# Mean nearest-neighbour distance of WSiGe (P3_212) as a function of strain along [0001] under uniaxial stress

We sought the strain along [0001] under uniaxial stress at which the mean nearest-neighbour distance of WSiGe (P3_212) reaches 2.6311 Å within 0.0030 Å, using MACE-MPA-0 calculations in MACE 0.3.16. Calculations are available only at the following settings: -1.5, -0.75, 0, +0.75 and +1.5 %.

The search started at 0 % with a result of 2.6041 Å. Because stretching a crystal usually moves its atoms apart, a value that is too low indicates on which side the target lies. The next run was therefore made at +1.5 % and yielded 2.6306 Å. This lies within the tolerance of the target value, and the search therefore stops here.